The question was which of 9 indium-doped crystals had a substitution energy of 0.57 eV, within 0.10 eV. I calculated the substitution energy for one candidate at a time with PBEsol in VASP.

For each candidate, the change in volume per atom from earlier calculations is shown in the table.

```
candidate	crystal structure	defect	change in volume (%)
Nb6BiSb	Pm-3	In-doped, cell of 32 atoms	0.29
NiSi2	Immm	In-doped, +2% biaxial strain in the (110) plane, cell of 24 atoms	1.58
PdIr2	I4/mmm	In-doped, −0.8% biaxial strain in the (001) plane, cell of 27 atoms	0.88
TlPt5Si	P4/mmm	In-doped, +2.25% biaxial strain in the (001) plane, cell of 28 atoms	-0.41
Si2GeSnO8	Cmmm	In-doped, cell of 48 atoms	2.60
BaSrTi2O6	P4mm	In-doped, cell of 40 atoms	2.71
Mg4ZnO5	Immm	In-doped, cell of 50 atoms	2.71
TiMoN2	P-6	In-doped, cell of 36 atoms	1.91
Sn4TeS7	R3m	In-doped, cell of 24 atoms	-0.81
```

Among indium-doped crystals, earlier results showed change in volume per atom and substitution energy mostly rising together: a larger change in volume per atom usually meant a higher substitution energy. This guided the choice. The search began with In-doped TiMoN2, for which I got 3.60 eV. The result was above the target, so the next candidate needed a smaller change in volume per atom. I chose In-doped TlPt5Si (-0.41 %), which gave -1.36 eV. Joining the last two results with a straight line gave about 0.49 % for the change in volume per atom needed. I picked In-doped Nb6BiSb (0.29 %), the nearest one left, and got 1.37 eV. No untried candidate had a change in volume per atom between -0.41 % and 0.29 %, which is where the results and the search rule placed the crystal we were after. I closed the search at that point. The closest value came from In-doped Nb6BiSb, at 1.37 eV.